### Candidates from crystals that contain nickel for a given maximum zone-centre phonon frequency without LO shift

Question: which of 10 crystals that contain nickel has a maximum zone-centre phonon frequency without LO shift of 253.2 cm⁻¹, within 8.0 cm⁻¹? The maximum zone-centre phonon frequency without LO shift is calculated for one candidate at a time, with PET-OMat-S in UPET. Known mean atomic masses of the candidates:

| candidate | mean atomic mass (u) |
|---|---|
| NiCuRhRu (F-43m) | 81.6 |
| Co3NiCu3Hg (P-6m2) | 78.3 |
| Ni2IrMoSi4 (Pm) | 64.7 |
| NaNi4Sb12 (Im-3) | 101.1 |
| TaCoNiRu (Pmmm) | 99.9 |
| Ni3Pt3Pb2 (P-4m2) | 147.0 |
| NiPdS2 (Pmm2) | 57.3 |
| Ni3Pt2Si3Ge2 (P3m1) | 79.6 |
| GdNiSi (P4/nmm) | 81.3 |
| TaNb2Al7Ni2 (Cm) | 56.1 |

For crystals that contain nickel, earlier results link a higher mean atomic mass with a lower maximum zone-centre phonon frequency without LO shift in most cases. Candidates are picked with this in mind.

1. Beginning with NiPdS2 gives 407.9 cm⁻¹.
2. The result is above target. Next comes NaNi4Sb12, whose mean atomic mass is higher at 101.1 u, and it gives 200.5 cm⁻¹.
3. On a linear estimate, the required mean atomic mass is about 90.0 u. The nearest remaining crystal, NiCuRhRu with 81.6 u, gives 215.2 cm⁻¹.
4. The result is below target. Next comes Ni2IrMoSi4, whose mean atomic mass is lower at 64.7 u, and it gives 424.3 cm⁻¹.
5. A straight line through the last two results puts the target at a mean atomic mass of about 78.5 u. Nearest among those left is Co3NiCu3Hg (78.3 u), which gives 255.4 cm⁻¹.

This is the crystal that was looked for, so the search stops here.